Target: a band gap of 0.21 eV for Te3O4 (Pmmm), to within 0.01 eV. Variable: pressure. Calculations: PBE+D3, CP2K 2026.2. Calculations are available only at 2, 4, 6 and 8 GPa.

Starting at 8 GPa, the value obtained is 0.33 eV. Run 1 was placed at a boundary setting and returned a value above the target. All remaining candidates lie on one side of it. The next run, at 6 GPa, returned 0.31 eV. Right direction, insufficient step. Continuing to 4 GPa gives 0.27 eV. A straight line through the last two runs reaches the target at about 1.0 GPa. The nearest available setting is 2 GPa, which gives 0.21 eV. The deviation from the target 0.21 eV is within the tolerance, so the search stops here.

The table below gives every run in chronological order.

```
pressure (GPa)	band gap (eV)
8	0.33
6	0.31
4	0.27
2	0.21
```